### Target longitudinal speed of sound for Be (hcp): a search over pressure

Question: what pressure gives Be (hcp) a longitudinal speed of sound of 12.84 km/s, within 0.03 km/s? The runs below use PET-OMAD-S as implemented in UPET. Runs are available at 0, 1.5, 3, 4.5 and 6 GPa and at no other settings.

Starting at 0 GPa, I get 12.47 km/s. My first run used the setting at one end of the range, and its result came out too low. That leaves only settings on one side, so I ran 1.5 GPa next, which gives 12.67 km/s. The linear estimate from the last two runs is about 2.8 GPa. I run the closest setting, 3 GPa, and get 12.83 km/s. This meets the target within the tolerance, which ends the search after three runs.